The question considered here is which biaxial strain in the (001) plane gives Al2B3N5 (Cm) a mean nearest-neighbour distance of 1.534 Å, to within 0.002 Å. It is answered with PET-OMat-S calculations carried out in UPET. The set of settings at which calculations were possible is limited to -4.5, -3, -1.5 and 0 %.

The starting point is −1.5 %, for which the calculation returns 1.555 Å. The value obtained so far is too high. Since stretching a crystal usually moves its atoms apart, the next run uses −3 %, which gives 1.544 Å. The last two results, joined by a straight line, indicate a setting of about −4.4 %. The next run uses the closest available value, −4.5 %, and gives 1.533 Å. With this result inside the tolerance, the search is complete after three runs.